# Determination of the biaxial strain in its plane that gives Bi2Te3 (single layer) a specified ionisation energy

To establish the biaxial strain in its plane that gives Bi2Te3 (single layer) an ionisation energy of 5.44 eV, within 0.01 eV, a series of PBEsol calculations is run in GPAW. Calculations are available only at -1, 0, +1 and +2 %.

Starting at 0 %, the calculation gives 5.39 eV. The value lies below the target, but with only one point the direction in which to proceed is undetermined. A run at +1 % gives 5.44 eV. The result meets the target of 5.44 eV within the tolerance, so the search stops after two runs.